### Matching a wanted transverse speed of sound across crystals of three elements

Which of 11 crystals of three elements has a transverse speed of sound of 5.2 km/s, within 0.1 km/s? We calculate the transverse speed of sound for one candidate at a time, with SevenNet-0+D3(BJ) in SevenNet.

We already know the mean atomic mass for each candidate:

| candidate | structure | mean atomic mass (u) |
|---|---|---|
| Sc4AlN5 | C2/m | 27.68 |
| YTaO4 | P2_1 | 55.64 |
| Y2InN3 | Immm | 55.78 |
| Sc4AlN5 | R-3m | 27.68 |
| MgCdTe2 | R3m | 97.98 |
| Al2InN3 | Immm | 35.13 |
| K2PdF6 | Fm-3m | 33.18 |
| Al4SbAs3 | Cm | 56.81 |
| Bi3AsO7 | P-1 | 73.99 |
| BaZr2O5 | C2/m | 49.97 |
| LiLuF4 | P2/c | 42.98 |

The choice follows a trend from earlier results for crystals of three elements: a higher mean atomic mass mostly comes with a lower transverse speed of sound.

First we calculate Bi3AsO7. We get 2.1 km/s. The value falls short. We choose Sc4AlN5 (C2/m), whose mean atomic mass of 27.68 u is lower. The calculation yields 5.2 km/s. This is the crystal we are looking for, so the search ends.